### The band gap of crystals that contain strontium and the search for a target value

Goal: a band gap of 1.9 eV ± 0.1 eV among 11 crystals that contain strontium. Candidates are calculated one by one (rev-vdW-DF2, Quantum ESPRESSO 7.5).

Each candidate's formation energy, taken from earlier calculations, is listed below.

```
candidate            formation energy (eV/atom)
SrMgI4 (R-3m)                             -1.48
Na4SrTe2F2 (P4/mmm)                       -1.67
SrPbF4 (P4/nmm)                           -3.14
SrLaC12 (P4/mmm)                           1.45
SrPbAsI (R3m)                             -1.12
SrSiS2F2 (Pmn2_1)                         -2.10
Sr3SnI8 (P3m1)                            -1.74
SrSnS3 (R3m)                              -0.93
Sr2Zr2Te3Se3 (Amm2)                       -1.31
SrSnF4 (P4/nmm)                           -3.22
SrPbCl4 (P4/nmm)                          -1.86
```

For crystals that contain strontium, earlier results link a higher formation energy mostly to a smaller band gap. The next candidate is picked accordingly.

1. First: SrSiS2F2, giving 2.3 eV.
2. The result is too high. Sr3SnI8, with the higher formation energy of -1.74 eV/atom, follows and gives 1.9 eV.

This matches 1.9 eV within the tolerance, so this crystal is the one looked for.